For FeSbO2F2 (C2/c), the volume per atom should reach 14.093 Å³, give or take 0.030 Å³. The setting varied is the biaxial strain in the (001) plane, and each run uses PET-OMat-S in UPET. Runs are available only at the following settings: -1.6, -0.8, 0, +0.8 and +1.6 %.

At 0 %, the starting point, the result is 13.923 Å³. At this point the value is too low. We know that stretching a crystal usually gives it more volume. Following that, the next choice is +1.6 %, and the result is 14.248 Å³. From a straight line through the two latest results, the target should be reached at roughly +0.84 %. At +0.8 %, the nearest setting available, the result is 14.075 Å³. This is close enough to 14.093 Å³, so no further runs are needed.